Using LDA in SIESTA 5.4.2, we will search for the strain along [11-20] under uniaxial stress at which the minimum optical phonon frequency of Mg (hcp) comes to 133.1 cm⁻¹, allowing a deviation of 0.4 cm⁻¹. In this tutorial, the only settings we can run are 0, +0.75, +1.5 and +2.25 %.

At +2.25 %, the first run comes out at 127.9 cm⁻¹. The first run already used a setting at the end of the range, and its value came out too low. That leaves only the settings on one side of it, so the next run uses +1.5 %. It gives 130.3 cm⁻¹. Next, we draw a straight line through the last two points. It meets the target near +0.63 %, so we run at +0.75 %, the closest setting, and get 133.3 cm⁻¹. This result is close enough to the target of 133.1 cm⁻¹, and the search stops here after three runs.

Here is a summary of all the runs, arranged in the order in which they were performed.

| strain (%) | min. optical phonon at Γ (cm⁻¹) |
|---|---|
| 2.25 | 127.9 |
| 1.5 | 130.3 |
| 0.75 | 133.3 |